Using WC in Quantum ESPRESSO 7.5, we searched among 15 crystals that contain cadmium for one whose band gap is 0.27 eV, allowing a deviation of 0.05 eV, and calculated the candidates one by one. The geometries entering these calculations come from an earlier relaxation with r2SCAN.

The mean atomic mass of every candidate is already known and is listed in the table below.

| candidate | mean atomic mass (u) |
|---|---|
| Cd6SeS5 (Cm) | 76 |
| In2CdGeBi4 (I-42m) | 156 |
| MgCd4Se5 (I-4m2) | 87 |
| SrCd2Bi2 (P-3m1) | 146 |
| ZnCd2WN4 (Pc) | 66 |
| Na2CdSiO4 (C222_1) | 31 |
| Mg2Cd2HgSe5 (C2) | 87 |
| Mg2Cd2Te3Se (Cm) | 92 |
| CdGeP2 (I-42d) | 62 |
| Cd2SiGeAs2P2 (C2) | 67 |
| CdHgS2 (Pmc2_1) | 94 |
| MgCdGe (half-Heusler) | 70 |
| Cd4TeSeS2 (Pm) | 90 |
| CdPb2S3 (Immm) | 104 |
| CdGeAs2 (I-42d) | 84 |

For crystals that contain cadmium, previous results indicate that the band gap tends to be smaller where the mean atomic mass is higher, and the choice of the next candidate followed this trend.

The first candidate was Mg2Cd2HgSe5, whose band gap came out as 0.85 eV. With the value above the target, we moved to CdHgS2, whose mean atomic mass of 94 u is higher, and found 0.15 eV. Since the value lay below the target, the next candidate was Cd4TeSeS2, which has a lower mean atomic mass of 90 u, and its calculation returned 0.24 eV. The search therefore stopped with this crystal as the one being looked for.